Screening crystals that contain carbon for a target shear modulus

Here we look for a crystal among 10 crystals that contain carbon with a shear modulus of 25 GPa, within 3 GPa, calculating the shear modulus with PET-OMAD-S in UPET candidate by candidate.

Here are the candidates together with their formation energy, as found in earlier calculations.

| candidate | structure | formation energy (eV/atom) |
|---|---|---|
| NbAlC2 | P-6m2 | 0.147 |
| Ge4Sn5PbC2 | C2 | 0.505 |
| Nb8CN5 | C222 | -1.100 |
| V4AsPC2 | P-3m1 | -0.716 |
| Hf3Nb2CN4 | R-3m | -1.546 |
| Ta3WSi4C8 | I-4m2 | 0.210 |
| VW3CN3 | Cm | -0.391 |
| WSiC2 | P6_3mc | 0.293 |
| Ta4WC5 | I4/m | -0.508 |
| TaNb3Si2C6 | P3m1 | 0.045 |

For crystals that contain carbon, earlier results point to a simple pattern: the formation energy and the shear modulus tend to move in opposite directions. A higher formation energy mostly means a lower shear modulus, and the choice follows from that.

Starting with VW3CN3, the calculation gives 117 GPa.

To bring the value down, a crystal with a higher formation energy is needed. Ge4Sn5PbC2, with a formation energy of 0.505 eV/atom, gives 26 GPa.

This is the crystal that was being looked for, so the search ends here.